This search looks for the pressure that gives NbMoN2 (P-3m1) a density of 8.54 g/cm³, within 0.02 g/cm³. Each run is a calculation with r2SCAN in VASP 6.6.1. The calculations could be run only at 0, 5, 10 and 15 GPa.

We start at 5 GPa. The result is 8.68 g/cm³.

A known effect guides the next step: pressure raises the density. The value so far is too high. So the search moves to 0 GPa. That run gives 8.55 g/cm³. It lies within the tolerance of the target. No further run is needed.